### Crystals that contain titanium: screening by electronic permittivity

The aim is to find which of 15 crystals that contain titanium has an electronic permittivity of 3.18, within 0.20. The electronic permittivity is calculated for one candidate at a time with PBEsol in VASP.

Values of band gap from earlier calculations are available for all candidates and are given below.

| candidate | structure | band gap (eV) |
|---|---|---|
| TiSi2GeO8 | C2 | 4.432 |
| TiO2 | Pbca | 2.319 |
| HfTiSn2O6 | Amm2 | 1.922 |
| TiSi3O8 | Cmmm | 1.707 |
| Mg2HfTiO6 | I4/m | 2.582 |
| CsTiTlH6 | P3m1 | 1.524 |
| HfTi3O8 | I-42m | 2.488 |
| MgTi2GeO6 | R3 | 1.536 |
| BaSrTiSnO6 | I-4 | 3.013 |
| Sc2Ti2O7 | C2/m | 3.652 |
| Li8TiO6 | R-3 | 3.407 |
| Zr2HfTiO8 | C2/m | 2.479 |
| HfTiPb2O6 | Pmm2 | 2.278 |
| CaTiO3 | R3m | 2.293 |
| TiO2 | P2_1/c | 2.228 |

Earlier results for crystals that contain titanium show that a larger band gap mostly goes with a lower electronic permittivity. This tendency guided the choice of candidates.

The search begins with CaTiO3, which gives 5.80. The result lies above the target, so Sc2Ti2O7, whose band gap is larger at 3.652 eV, is calculated next. It yields 4.67. The value exceeds the target. The next candidate therefore has a larger band gap: TiSi2GeO8, at 4.432 eV, which gives 2.65. The search ended without a result. On the evidence of the computed values and the rule that guided the selection, the sought crystal would have a band gap between 3.652 eV and 4.432 eV, but none of the remaining untried candidates falls within that range. The closest value obtained was that of TiSi2GeO8, at 2.65.